Which biaxial strain in the (001) plane gives Nd2V2O7 (Fd-3m) a strain normal to the plane of −2.64 %, within 0.30 %? Runs with PBEsol in VASP settle it. The available settings are -3, -1.5, +1.5 and +3 %, and no others.

The run at −3 % comes first and returns 2.62 %. So far the result is too high, and a crystal that is stretched in a plane usually gets thinner across it. The search therefore moves to −1.5 % and obtains 1.35 %. A straight line through the last two runs reaches the target near +3.2 %. The nearest available setting is +3 %, which gives −2.57 %. The result is close enough to −2.64 %, and the search ends here.